16 crystals of space group R3m are candidates. Target effective electron mass: 0.707 mₑ, within 0.020 mₑ. Each is calculated in turn with LAK in VASP. The minimum direct gap of each candidate is known from earlier calculations.

```
candidate   minimum direct gap (eV)
NaGeNO                        0.894
YAlN2                         3.133
TiSnPb2O6                     3.276
LiBrO3                        4.248
Cs2CdSeSO6                    3.978
LiAlSe2                       1.501
MgZnO2                        2.363
SrZrO3                        4.505
KScTeS                        1.767
HfSnO3                        3.296
YSc2Ga2N5                     2.030
Si3Ge5                        1.145
Si4SnC5                       3.197
MgAl2O4                       5.696
YSc2Al2N5                     1.917
YSc2In2N5                     2.289
```

Earlier results for crystals of space group R3m show that those with a larger minimum direct gap mostly have a larger effective electron mass. This guides the choice.

Run 1 is MgZnO2, with effective electron mass at 0.289 mₑ. That is too low, so the next candidate has a larger minimum direct gap: SrZrO3, with 4.505 eV. It gives 0.698 mₑ. This crystal meets the target of 0.707 mₑ within tolerance. Search ends.